At which strain along [010] under uniaxial stress does the band gap of Ba2TaBiO6 (C2/m) reach 3.191 eV, within 0.020 eV? HSE06 calculations in VASP answer this. Calculations are available only at the following settings: -4.5, -3, -1.5 and 0 %.

At -1.5 %, the first run yields 3.432 eV. This is too high, and one run does not show which way to go. A second run at -3 % gives 3.310 eV. A linear estimate from the last two runs points to about -4.5 %. The closest setting available is -4.5 %, which gives 3.191 eV. With this value inside the tolerance, the search is complete after three runs.